Tuning the minimum direct gap of Zn2GeSnO6 (R3) by strain along [0001] under uniaxial stress

To find the strain along [0001] under uniaxial stress at which Zn2GeSnO6 (R3) had a minimum direct gap of 1.30 eV, within 0.01 eV, a series of PBEsol calculations was run in GPAW 26.7.0. Runs were possible at -1.5, 0, +1.5 and +3 % and at no intermediate or further settings.

A first run was made at 0 % and gave 1.40 eV. The value was too high. Since one run alone did not show which way to go, a second run followed at −1.5 %, giving 1.48 eV. A linear estimate from the last two runs put the target at about +1.9 %, so the next run was made at the nearest available setting, +1.5 %. It gave 1.30 eV. Since this fell within the tolerance, the search stopped after three runs.